The task is to find the biaxial strain in the plane normal to [111] at which LiF (rock salt) has a band gap of 8.70 eV. A deviation of 0.03 eV is allowed. Each run uses PBE in the unnamed code. Settings in between cannot be run. The allowed settings are -0.83, 0, +0.42, +0.83, +1.25, +2.08 and +2.5 %.

The first setting tried is -0.83 %. It yields 8.93 eV.
The first run sits at one end of the available settings. Its value is too high. Settings on one side remain to be tried. Next comes +0.42 %, with a result of 8.75 eV.
A linear estimate from the last two runs points to about +0.77 %. We take the nearest setting, +0.83 %. The result is 8.68 eV.
The value lies within the tolerance. We stop after three runs.